The aim of this series of runs is to find the biaxial strain in the (010) plane at which the volume per atom of Sc2Al2InN5 (C2/m) reaches 10.393 Å³, within 0.020 Å³. Each run is a PBEsol calculation in VASP 6.6.1. Runs can be carried out at -1, -0.5, 0, +0.5 and +1 % and at no other settings.

The first run, at −1 %, gives 10.222 Å³. The value so far was too low, and since stretching a crystal usually gives it more volume, the search moved to −0.5 %, which gave 10.300 Å³. From a straight line through the previous two points, the target should lie at about +0.10 %. The run at 0 %, the closest setting available, returns 10.382 Å³. With this the search was complete, since the result is within the tolerance.

The following table records each of the runs described above, kept in the order in which they were made.

| strain (%) | volume per atom (Å³) |
|---|---|
| −1 | 10.222 |
| −0.5 | 10.300 |
| 0 | 10.382 |